## Selection by ionisation energy within a set of films with (110) faces

Which of the 10 films with (110) faces has an ionisation energy of 4.87 eV, within 0.10 eV? To answer this, candidates were calculated one after another with HSE06@PBE in GPAW. The geometries were taken from earlier relaxations performed with PBEsol.

Values of band gap for each candidate, taken from earlier calculations, are listed below.

\begin{tabular}{lrrr}
\hline
candidate & crystal structure & film & band gap (eV) \\
\hline
InAgS2(110) & I-42d & 8.2 Å & 2.2 \\
Ta2O5(110) & Cmmm & 11.1 Å & 4.2 \\
Cs2RbI3(110) & I4/mmm & 15.1 Å & 4.8 \\
InAlN2(110) & I-42d & 8.3 Å & 2.0 \\
Ba2YNbO6(110) & Fm-3m & 11.9 Å & 4.0 \\
In5Sb3As2(110) & – & 12 Å, As at the surface & 0.9 \\
Pb5TeSe4(110) & C2/m & 8.2 Å & 1.4 \\
SrCaF4(110) & – & 8 Å, Ca at the surface & 7.7 \\
NaSi2N3(110) & Cmc2\_1 & 9.5 Å & 4.3 \\
GaP(110) & zinc blende & 21.1 Å & 1.7 \\
\hline
\end{tabular}

Earlier data for films with (110) faces suggest that the band gap and the ionisation energy vary together: where the band gap is larger, the ionisation energy is mostly higher as well. The choice of candidates followed this pattern.

The initial candidate was NaSi2N3(110), whose ionisation energy came out at 5.37 eV.

With the result above the target, the search moved to Ba2YNbO6(110), whose band gap is smaller at 4.0 eV, and obtained 6.39 eV.

Against expectation, Ba2YNbO6(110) took the value further from the target. The band gap therefore does not determine the outcome on its own, and the search proceeded. To lower the value, a candidate with a smaller band gap was selected. Pb5TeSe4(110), with 1.4 eV, gave 4.89 eV.

This crystal thus satisfies the target of 4.87 eV and concludes the search.